# Searching crystals of space group P4/mmm that contain iron for a given volume per atom

Calculations with PBE in VASP, done one candidate at a time, were used to find which of 15 crystals of space group P4/mmm that contain iron has a volume per atom of 18.14 Å³, within 0.30 Å³. Candidates with their known mean atomic mass:

```
candidate	mean atomic mass (u)
FeCo7	59
V2FePd	66
Al3Fe2Ru2C2	47
LaAl2FeO6	34
ScAl2Fe4Ni5	51
Ca2NbFeO6	32
MnFeBi2O6	62
MnFePd2	81
FeNiAu2	127
Fe3Pd2Pt	96
MnFe2Ni9	58
V2FeRu	65
La2In6FeSn2	115
Cd2Fe6CN	59
Ho2Ga8Fe	86
```

Among crystals of space group P4/mmm that contain iron, a higher mean atomic mass has mostly gone with a larger volume per atom in earlier results, so the search uses that.

The calculated volume per atom of FeCo7, the first candidate, is 10.98 Å³. The result is too low. La2In6FeSn2, whose mean atomic mass is 115 u and so higher, gives 25.71 Å³. From a straight-line estimate the target should lie at a mean atomic mass of about 86 u. Next is Ho2Ga8Fe (86 u), giving 18.16 Å³. That is close enough to 18.14 Å³ to be within the tolerance, so this crystal is the one sought.